Among 12 films that contain tin, the search is for one with a work function of 4.481 eV within 0.020 eV, using r2SCAN calculations in VASP, one candidate at a time.

From earlier calculations, the mean nearest-neighbour distances of the candidates are as follows.

| candidate | crystal structure | film | mean nearest-neighbour distance (Å) |
|---|---|---|---|
| LiMgPdSn(110) | F-43m | 9.1 Å | 2.7155 |
| LiCdPtSn(110) | F-43m | 4.6 Å | 2.7676 |
| Sn2TeSe(11-20) | R-3m | 6.5 Å | 2.9454 |
| CuAgSn(001) | I4/mmm | 12.6 Å | 2.7043 |
| Ag2PdSn(100) | Pmmn | 4.7 Å | 2.7131 |
| Cu3AuSn4(10-10) | P-3m1 | 3.6 Å | 2.5862 |
| TiRu2Sn(110) | Heusler | 4.4 Å | 2.4990 |
| InAgSn(11-20) | P3m1 | 3.5 Å | 2.7330 |
| SnSe(110) | rock salt | 14.7 Å | 2.8777 |
| SnPb2Se3(11-20) | P-3m1 | 6.4 Å | 2.8788 |
| CoCuSn2(10-10) | P-3m1 | 6.9 Å | 2.4957 |
| YSn3(111) | Cu3Au type | 10.7 Å | 3.1490 |

In earlier results for films that contain tin, the work function is mostly smaller where the mean nearest-neighbour distance is larger. This is used to choose the next candidate. The search opens with Ag2PdSn(100), which gives 4.278 eV. The value lies below the target, so the search turns to a smaller mean nearest-neighbour distance and takes Cu3AuSn4(10-10), at 2.5862 Å. This gives 4.480 eV. Thus the crystal being looked for is found after two runs.